Control of the lattice parameter b of Ga2BP3 (Imm2) by pressure

r2SCAN calculations with VASP 6.6.1 locate the pressure giving Ga2BP3 (Imm2) a lattice parameter b of 10.74 Å (tolerance 0.02 Å). The accessible settings are restricted to 0, 5, 10 and 20 GPa.

A first calculation at 10 GPa yields 10.61 Å. The current value is too low, and pressure usually shortens the lattice parameters. The search therefore moves to 0 GPa, with 10.88 Å. The last two results, joined by a straight line, meet the target near 5.2 GPa. At 5 GPa, the closest available setting, the value is 10.74 Å. This is within tolerance, and the search ends.